**A search over pressure for a chosen minimum direct gap of GeC (P6_3/mmc)**

Calculations with rSCAN in VASP were used to determine at which pressure the minimum direct gap of GeC (P6_3/mmc) came to 0.766 eV, within 0.010 eV. Relaxation of the crystal structures had been carried out beforehand with r2SCAN+D3(BJ). Only the settings 0, 0.5, 1, 1.5 and 2 GPa were available for the runs.

Starting at 0 GPa, the first result was 0.844 eV.

Since the first run was at the limit of the range and gave too high a value, every remaining candidate lay on one side of it. The following run used 1 GPa and returned 0.688 eV.

Drawing a straight line through the last two results placed the target near 0.50 GPa. The closest setting available was 0.5 GPa, and it gave 0.763 eV.

That value was close enough to 0.766 eV, and no further runs were made. In total the search took three runs.